At which strain along [11-20] under uniaxial stress does the volume per atom of SiC (R-3m) come to 11.13 Å³, within 0.01 Å³? We answered this with PBE calculations in GPAW. Only -1.6, -0.8, 0, +0.8 and +1.6 % are available as settings for the runs.

At -0.8 %, the result is 11.06 Å³. The current result is too low. Because stretching a crystal usually gives it more volume, the search moved to 0 %, which gave 11.13 Å³. The search stops here, since the result matches 11.13 Å³ within the tolerance.